### The share of In replaced by Ga required for a target lattice parameter c in InHgPSe (R3m)

At which share of In replaced by Ga does InHgPSe (R3m) attain a lattice parameter c of 21.25 Å, to within 0.01 Å? This was determined from PET-OMat-S calculations performed with UPET 0.3.1. Calculations are available only at the following settings: 0, 7.69, 14.29 and 25 %.

The search started at 14.29 % with a result of 21.29 Å. This lies above the target. A second run at 25 %, needed to determine the direction of change, yields 21.25 Å. The result is within the tolerance, so no further runs were required.